Screening crystals of space group Pmmm by longitudinal speed of sound

Which of 12 crystals of space group Pmmm has a longitudinal speed of sound of 3.845 km/s, within 0.200 km/s? To answer this, we calculated the longitudinal speed of sound of the candidates one at a time, with PET-OMat-S in UPET.

The volume per atom of each candidate is known from earlier calculations and is listed in the table below.

\begin{tabular}{lr}
\hline
candidate & volume per atom (Å³) \\
\hline
ErTiC4 & 9.438 \\
Re7W & 15.262 \\
AlNiAgPt & 14.326 \\
CoNiPdRu & 12.833 \\
InCuAgPt & 16.530 \\
Zr2MnMoB8 & 9.267 \\
AlIrWMo & 15.081 \\
AlCo2Ni & 11.366 \\
PtIrWMo & 15.232 \\
YSc2AlN4 & 11.653 \\
MnCoNiPt & 12.519 \\
NiRu3 & 13.114 \\
\hline
\end{tabular}

Since earlier work on crystals of space group Pmmm found that a larger volume per atom usually accompanies a lower longitudinal speed of sound, the candidates were chosen with this in mind.

We began with AlCo2Ni and obtained a longitudinal speed of sound of 5.927 km/s. That was higher than wanted, so the search continued with AlNiAgPt, which has a larger volume per atom at 14.326 Å³. Its result was 4.638 km/s. The last two results, joined by a straight line, suggest a volume per atom of about 16.147 Å³. The nearest remaining candidate is InCuAgPt (16.530 Å³), for which we found 3.750 km/s. With this result the sought crystal had been found, and no further candidates were examined.